## Finding a crystal with a chosen ionisation energy among films with (010) faces

Problem: among 13 films with (010) faces, find one with an ionisation energy within 0.070 eV of 5.851 eV. Method: PBEsol, in VASP 6.6.1, calculating one candidate after another. From earlier calculations we already know the band gap of every candidate. These values are collected in the following table.

```
candidate,crystal structure,film,band gap (eV)
CaSc2ZrO6(010),P2_1/c,7.7 Å,3.678
CuAsS(010),Pnma,5.6 Å,0.886
Al3Ga2P4N(010),Cm,3.7 Å,2.283
Sr2ZrHfN4(010),C2/m,5.0 Å,0.178
Si3Ge2Sn(010),Imm2,"8.1 Å, H-capped",0.807
ZnCd2Te3(010),Imm2,6.7 Å,1.524
Ga3InN4(010),Cm,8.2 Å,1.140
HfSnS4(010),Pc,12.6 Å,0.701
Mg3Se2S(010),Cmc2_1,3.6 Å,3.243
AlGa2AsP2(010),Cm,5.9 Å,0.276
GaIn2As3(010),Cc,19.0 Å,0.453
SiGeN2O(010),Cm,6.0 Å,1.898
Ge3SnTe4(010),Cm,8.4 Å,0.452
```

Earlier calculations on films with (010) faces show that the ionisation energy mostly increases with the band gap. This rule, which we apply only to films with (010) faces, guides the choice.

A calculation for Mg3Se2S(010) comes first and yields 6.236 eV. Too high. We therefore choose Al3Ga2P4N(010), whose band gap is smaller (2.283 eV), and find 5.892 eV. That matches the target of 5.851 eV, and the search is complete.